The task: find the biaxial strain in the (10-10) plane at which C (P6_3/mmc) has a volume per atom of 5.292 Å³, give or take 0.020 Å³. Calculations with RPBE, run in GPAW 26.7.0, will answer it. You cannot pick any value you like here. Runs are possible at -4.5, -3, -1.5 and 0 %, and at no other settings.

Our first try is at 0 %, and it gives 5.774 Å³. So far the value is too high. Since stretching a crystal usually gives it more volume, the next setting should lie on the side this points to, so we try -1.5 %. It gives 5.609 Å³.

Next, we draw a straight line through the last two points. It meets the target near -4.4 %, so we run at -4.5 %, the closest setting, and get 5.290 Å³. Since this lies within the tolerance, no further runs are needed.